Using rev-vdW-DF2 in Quantum ESPRESSO 7.5, we search for the strain along [11-20] under uniaxial stress at which the uniaxial stress of BN (P6_3/mmc) equals 8.931 GPa to within 2.000 GPa. The calculations, however, can be carried out only at -2.4, -1.2, +1.2 and +2.4 %, so any answer has to come from among these settings.

We begin at +2.4 %, where the calculation yields 18.869 GPa. So far the result is too high. Physics tells us that more stretching needs more tensile stress, and following that hint we move to -1.2 %, where the value comes out at -10.290 GPa. By a linear estimate from the last two runs, the target should lie at about +1.2 %. The run at +1.2 %, the nearest setting available, gives 9.707 GPa. The result therefore lies close enough to the target of 8.931 GPa, and we stop after three runs.